Screening crystals of space group I-4m2 by density of states near the Fermi level

We search 14 crystals of space group I-4m2 for a density of states near the Fermi level of 0.20 states/eV per atom within 0.03 states/eV per atom, calculating each candidate separately with PBE in the unnamed plane-wave code.

The following table lists the volume per atom for each candidate, taken from earlier calculations.

```
candidate  volume per atom (Å³)
Hf4CN2                     13.7
GdPdRuSi2                  17.0
GaSn                       24.0
LaGeSn                     27.8
HfSi4Ge5                   23.3
WMoC                       12.5
Si4Ge5Pb                   23.9
Tl5BiSb4                   40.0
VRuN                       11.0
RuWN                       12.0
FePdB2                      9.2
TiTaO4                     12.7
GeSn3C2                    20.3
Ga2PbTe4                   31.9
```

The search draws on a trend from earlier results: crystals of space group I-4m2 with a larger volume per atom mostly have a lower density of states near the Fermi level.

1. We start with RuWN, whose density of states near the Fermi level comes out as 0.75 states/eV per atom.
2. Since the value is too high, we move to a larger volume per atom and calculate Ga2PbTe4 (31.9 Å³), which yields 0.65 states/eV per atom.
3. That is too high, so the next candidate has a larger volume per atom: Tl5BiSb4, at 40.0 Å³. It gives 0.20 states/eV per atom.

The result falls within the tolerance of the target, so this crystal is the one sought, found after three runs.